The density of crystals of two elements and the search for a target value

The question is which of 14 crystals of two elements reaches a density of 2.1 g/cm³, to within 0.2 g/cm³. Each candidate is calculated in turn using SevenNet-0+D3(BJ) in SevenNet.

Each candidate's mean atomic mass is known in advance and is given in the following table.

| candidate | structure | mean atomic mass (u) |
|---|---|---|
| PtO2 | CdI2 type | 75.7 |
| TiO2 | P6_222 | 26.6 |
| HgS | zinc blende | 116.3 |
| Sb2Te3 | Pnma | 125.3 |
| ZrI4 | P2/c | 119.8 |
| LiF | rock salt | 13.0 |
| Al2O3 | R-3 | 20.4 |
| Si3N4 | P6_3/m | 20.0 |
| Sn3N4 | P6_3/m | 58.9 |
| Sb2Se3 | Pnnm | 96.1 |
| CaBr2 | rutile | 66.6 |
| SiO2 | rutile | 20.0 |
| BeCl2 | Ibam | 26.6 |
| LiBr | zinc blende | 43.4 |

For crystals of two elements, earlier results show that a higher mean atomic mass mostly goes with a higher density, and the choice of candidates followed this trend. The first calculation, for HgS, gives 7.4 g/cm³. Too high, so a crystal with a lower mean atomic mass is tried: TiO2, at 26.6 u, which gives 2.2 g/cm³. The result matches the target of 2.1 g/cm³ within the tolerance, so this crystal is the one sought.